**Formation energy among crystals that contain cadmium**

Among 12 crystals that contain cadmium, the one sought has a formation energy of -0.371 eV/atom, allowing 0.070 eV/atom. Its formation energy is obtained candidate by candidate with PBE in GPAW.

The table lists the candidates with their known mean atomic masses.

```
candidate           mean atomic mass (u)
Cd2B2O5 (P-1)                       36.3
Rb2HfCdTe4 (P-6m2)                 121.5
CdAg2 (Immm)                       109.4
Cd2PCl (R-3m)                       72.8
KCdCl3 (Pnma)                       51.6
CdGeN2 (P2_1/c)                     53.3
Cd3TeS2 (P-3m1)                     88.2
TiMnCd2O6 (P4/mmm)                  42.4
Zn2CdHgS4 (P-42m)                   71.5
CdCu3S4 (P3m1)                      53.9
BaSr2CdFe2O6 (Cm)                   52.7
Cd2TeSe (R3m)                      107.8
```

Earlier results for crystals that contain cadmium show that those with a higher mean atomic mass mostly have a higher formation energy. This guides the choice among the candidates.

1. For Cd2B2O5, the first candidate, the calculation gives -1.838 eV/atom.
2. Since the result falls short of the target, Cd3TeS2 follows, its mean atomic mass being higher at 88.2 u. The result is -0.404 eV/atom.

With this result, the crystal sought has been found, and the search stops after two runs.